This section follows a search for the biaxial strain in the (110) plane at which the strain normal to the plane of GaMo4Se8 (F-43m) equals 1.8 % within 0.2 %, using MACE-MPA-0 in MACE. Runs exist for -2.4, -1.2, +1.2 and +2.4 % and for no other settings, so the question has to be answered on this grid.

Our first run is at -2.4 %. It gives 2.2 %.

As a crystal that is stretched in a plane usually gets thinner across it, and the present value is too high, the search moves towards -1.2 %. With this setting we obtain 1.0 %.

No setting meets the tolerance. The target of 1.8 % falls between the results for the neighbouring settings -2.4 % and -1.2 %, and there is no setting between these two to try. Of the two, -2.4 % comes closer, giving 2.2 %. Interpolating linearly, we would expect the target near -2.0 %.